# Notes on thickness of a film with (10-10) faces and the target minimum direct gap of InSb (wurtzite)

Question: at which thickness of a film with (10-10) faces does the minimum direct gap of InSb (wurtzite) reach 0.712 eV, within 0.050 eV? Calculations with PBE in GPAW are used to find out. We can set up runs at 4, 8.1, 12.1 and 16.1 Å and at no other setting.

Starting at 16.1 Å, the calculation gives 0.291 eV.

With the first run at the end of the range and the result too low, the search can only go one way. 12.1 Å comes next and gives 0.484 eV.

The last step went the right way but not far enough. Further on, at 8.1 Å, the value is 0.743 eV.

Close enough to 0.712 eV. Stopped after three runs.